### Search over share of In replaced by Bi for a specified volume per atom of InAu2Pd (P4/mmm)

Target for this series: a volume per atom of 17.483 Å³ for InAu2Pd (P4/mmm), within 0.090 Å³, by adjusting the share of In replaced by Bi. Calculations are done with PBEsol in VASP. Calculations could be carried out only at the following settings: 0, 25, 50, 75 and 100 %.

A first calculation was made at 0 %. It gave 17.025 Å³. Since the first run already sat at the end of the range and fell short of the target, the only settings left to test are on the opposite side. Setting 50 % was taken next and gave 17.932 Å³.

A straight line through the last two runs reaches the target at about 25 %. The nearest available setting, 25 %, gave 17.517 Å³. The result agrees with the target of 17.483 Å³ within the tolerance, so no further runs are needed. The search took three runs.